Calculations with SCAN in VASP are used to identify which of 10 crystals that contain germanium reaches a minimum direct gap of 1.032 eV, within 0.100 eV. The candidates are treated one at a time. Before these calculations, the structures were relaxed with a different method, PBEsol. For each candidate, the mean atomic mass is available in advance, as shown here.

| candidate | mean atomic mass (u) |
|---|---|
| Na2ZnGeO4 (Pmm2) | 31.0 |
| HfGe3O8 (Pm) | 43.7 |
| Zr2SiGeO8 (Pm) | 34.3 |
| ZrGe2SnO6 (I4mm) | 45.1 |
| Si3GeO8 (C2/m) | 23.7 |
| GeSnTe2 (R3m) | 111.6 |
| HfGeO4 (P-4m2) | 52.5 |
| Si5GeC6 (P3m1) | 23.8 |
| GeSnN2 (Ima2) | 54.8 |
| SiGe5N8 (F-43m) | 35.9 |

In crystals that contain germanium, as earlier calculations show, a higher mean atomic mass mostly coincides with a smaller minimum direct gap. The search takes this tendency as its guide.

For Zr2SiGeO8, the first crystal examined, the result is 2.893 eV. The result exceeds the target, and the search turns to a higher mean atomic mass. The choice is GeSnN2, at 54.8 u, which yields 1.620 eV. The last result lies above the target, which points to a crystal with a higher mean atomic mass. GeSnTe2, at 111.6 u, produces 0.315 eV. The search ends without a candidate to propose. Its guiding rule and the values computed so far narrow the mean atomic mass of the desired crystal to the range from 54.8 u to 111.6 u, and no candidate left untried falls inside it. Of the crystals examined, GeSnN2 came closest, at 1.620 eV.